Which of 16 crystals that contain indium has a band gap of 4.19 eV, within 0.20 eV? Candidates are calculated one after another with HSE06 in the unnamed plane-wave code. All structures were first relaxed with PBEsol.

The table lists the candidates with their known mean atomic masses.

| candidate | mean atomic mass (u) |
|---|---|
| LiInO2 (R-3m) | 38 |
| Li3InCo2O6 (C2/m) | 29 |
| BaIn2 (P4/nmm) | 122 |
| InCuSe2 (Cmmm) | 84 |
| ScAl2InN4 (P-42m) | 34 |
| In2AsP (P3m1) | 84 |
| MgGaInO4 (R3m) | 39 |
| Ga2InSb3As2P4 (P1) | 74 |
| Sc5InN6 (C2/m) | 35 |
| ScGa2InO6 (R3) | 40 |
| In2O3 (R-3c) | 56 |
| AlInCdO4 (R3m) | 45 |
| Y3ScGa4In4N12 (P3m1) | 51 |
| In5Sn (R32) | 115 |
| GaIn5SbP5 (P3m1) | 77 |
| In5Sb2P3 (I-4m2) | 91 |

For crystals that contain indium, earlier results show that the band gap is mostly smaller where the mean atomic mass is higher. This rule guides which candidate comes next. The search opens with ScAl2InN4, whose band gap comes out as 3.56 eV. With the result too low, Li3InCo2O6 is chosen for its lower mean atomic mass of 29 u. It returns 4.18 eV. The search ends here, since this crystal meets the target of 4.19 eV.